We have 13 crystals of space group R-3m and want one whose formation energy is -0.606 eV/atom, give or take 0.100 eV/atom. The formation energy is calculated with the unnamed code at the PBE level, one crystal at a time. Here is the mean nearest-neighbour distance of each candidate, as found in earlier calculations.

| candidate | mean nearest-neighbour distance (Å) |
|---|---|
| TiNi | 2.60 |
| K4PtMoF12 | 2.20 |
| Hg2PBr | 2.83 |
| TiSn3S8 | 2.53 |
| Mg4ZnO5 | 2.13 |
| InBi | 3.48 |
| TiMoN2 | 2.12 |
| GeSnTe2 | 3.07 |
| InCu | 2.80 |
| TaNb4C5 | 2.24 |
| Cu5Ru2 | 2.59 |
| CuAg3Br4 | 2.84 |
| Cr7W6 | 2.53 |

In earlier results for crystals of space group R-3m, the mean nearest-neighbour distance and the formation energy mostly rise together, with a larger mean nearest-neighbour distance going with a higher formation energy. This tells us which candidate to pick.

We begin with CuAg3Br4, which gives a formation energy of -0.312 eV/atom. Too high. Following the rule of thumb, we move to a smaller mean nearest-neighbour distance and try InCu (2.80 Å), which gives 0.181 eV/atom. With InCu, we have moved away from the target despite the rule of thumb. The mean nearest-neighbour distance alone does not decide the result, and we carry on searching. We are above the target, so we go to TiSn3S8, whose mean nearest-neighbour distance is smaller at 2.53 Å. This gives -0.558 eV/atom. This is close enough, so this crystal is our answer after three runs.